**Searching crystals that contain sulfur for a wanted minimum direct gap**

Among 9 crystals that contain sulfur, we look for one that reaches a minimum direct gap of 1.8 eV, within 0.1 eV, calculating each candidate with vdW-DF3-opt1 in Quantum ESPRESSO 7.5. A relaxation with HSE06+D3 precedes these calculations and supplies the structures. The following table shows the mean atomic mass, known in advance for every candidate.

```
candidate            mean atomic mass (u)
H27C17S (P-1)                        5.85
Y2Bi2Te3S3 (Pm)                    107.48
In2Bi2Te3S3 (Pm)                   112.66
Bi2Sb2Te3S3 (Pm)                   114.05
Mg2Sc2Te2S3 (P-3m1)                 54.43
Mg2Ga2Te2S3 (P-3m1)                 59.94
Al2Bi2Te3S3 (Pm)                    95.09
Mg2In2Te2S3 (P-3m1)                 69.96
H4CSN2 (P2_1/c)                      9.51
```

Earlier results for crystals that contain sulfur guide the search. In these crystals, the minimum direct gap is mostly smaller when the mean atomic mass is higher.

For H4CSN2, the first candidate, the calculated minimum direct gap is 4.3 eV.

This is too high, so the next candidate has a higher mean atomic mass: Al2Bi2Te3S3, with 95.09 u. It gives 0.6 eV.

The last two points, on a straight line, place the target near a mean atomic mass of 67.33 u. We choose Mg2In2Te2S3, whose mean atomic mass of 69.96 u comes closest, and obtain 1.4 eV.

A linear estimate from the last two results points to a mean atomic mass near 57.39 u. The closest remaining candidate is Mg2Ga2Te2S3 (59.94 u), which yields 1.9 eV.

This value meets the target of 1.8 eV, so the search has found its crystal.